# Target mean nearest-neighbour distance of Zr5CN4 (C2/m): scan over biaxial strain in the (100) plane

We searched for the biaxial strain in the (100) plane that brought the mean nearest-neighbour distance of Zr5CN4 (C2/m) to 2.2895 Å, within 0.0007 Å, using r2SCAN calculations in VASP. Calculations were possible only at -0.8, 0, +0.8 and +1.6 %, so the search was restricted to these settings.

We started at 0 %, which gave 2.2809 Å.

Because stretching a crystal usually moves its atoms apart, a value that was too low pointed towards +1.6 %. The run at +1.6 % gave 2.2900 Å.

With this result inside the tolerance, the search was complete after two runs.

From interpolation between the runs, the setting for exactly 2.2895 Å was estimated at about +1.512 %.